The question for ZrSiC2 (R3m) is which biaxial strain in the (0001) plane gives a mean nearest-neighbour distance of 2.003 Å within 0.001 Å. Runs with PET-OMat-S in UPET 0.3.1 settle it. The setting can take the values 0, +1.5, +3 and +4.5 %, and runs at intermediate settings are not possible.

The first run, at 0 %, gives 1.989 Å. So far the result is too low. It is known that stretching a crystal usually moves its atoms apart. This points to +3 % as the next setting, which yields 2.003 Å. That meets the target of 2.003 Å within the tolerance. The search ends after two runs.